The objective is to find, among 10 films with (111) faces, a crystal whose work function is 3.60 eV within 0.07 eV. Each candidate is calculated separately with r2SCAN in the unnamed code.

For each candidate, the mean nearest-neighbour distance is already known from previous calculations and is listed below.

| candidate | crystal structure | film | mean nearest-neighbour distance (Å) |
|---|---|---|---|
| VPt3(111) | Cu3Au type | 11.3 Å | 2.68 |
| Pd(111) | fcc | 6.8 Å | 2.76 |
| GdPt3(111) | Cu3Au type | 7.1 Å | 2.87 |
| Th3Y(111) | Cu3Au type | 5.7 Å | 3.40 |
| Al(111) | fcc | 11.7 Å | 2.82 |
| NbCd3(111) | Cu3Au type | 12.2 Å | 2.96 |
| Ir(111) | fcc | 11.1 Å | 2.68 |
| Cu3Pt(111) | Cu3Au type | 8.6 Å | 2.57 |
| V(111) | bcc | 12.0 Å | 2.42 |
| Sn(111) | fcc | 8.4 Å | 3.16 |

Earlier results for films with (111) faces show that those with a larger mean nearest-neighbour distance mostly have a smaller work function. This guides the choice of the next candidate.

A first calculation, for VPt3(111), gives 5.14 eV. To lower the result, the next crystal has a larger mean nearest-neighbour distance: Th3Y(111), at 3.40 Å. Its calculation gives 3.54 eV. This is the crystal that was sought, and the search ends.